Searching crystals with the Heusler structure for a given shear modulus

Which of these 11 crystals with the Heusler structure has a shear modulus of 24.1 GPa, within 3.0 GPa? We find out by calculating one candidate after another with PBE in the unnamed plane-wave code. Here is the formation energy of each candidate, known from earlier calculations:

```
candidate  formation energy (eV/atom)
TiAl2Pt                       -0.6165
Ni2AuSn                       -0.1019
FeCo2Si                       -0.3512
TiBeCo2                       -0.4298
CrCo2Si                       -0.3095
LiZn2Ru                       -0.1054
Ni2CuSb                       -0.0768
NbNiMo2                        0.2121
MnCo2Si                       -0.4443
TiMnCo2                       -0.2930
LiAl2Co                       -0.3804
```

In earlier results for crystals with the Heusler structure, formation energy and shear modulus mostly move in opposite directions: a higher formation energy, a lower shear modulus. That tells us where to look.

First candidate: CrCo2Si. Its shear modulus comes out at 95.9 GPa. Too high. So next a crystal with a higher formation energy: Ni2CuSb, whose formation energy is -0.0768 eV/atom. It gives 26.1 GPa. This crystal meets the condition, and the search ends here.